Finding the biaxial strain in the (0001) plane at which GaIn2P3 (P3m1) reaches a target density

At what biaxial strain in the (0001) plane does GaIn2P3 (P3m1) reach a density of 4.564 g/cm³, within 0.005 g/cm³? Calculations with PBEsol in VASP 6.6.1 can answer that, as follows. Of all the settings one might want, only 0, +0.5, +1 and +1.5 % can actually be computed.

The first calculation is at 0 % and yields 4.599 g/cm³. Here it helps to recall that stretching a crystal usually lowers its density. The value is currently too high, so the next run uses +0.5 % and gives 4.566 g/cm³. That falls within the tolerance around the target, which ends the search.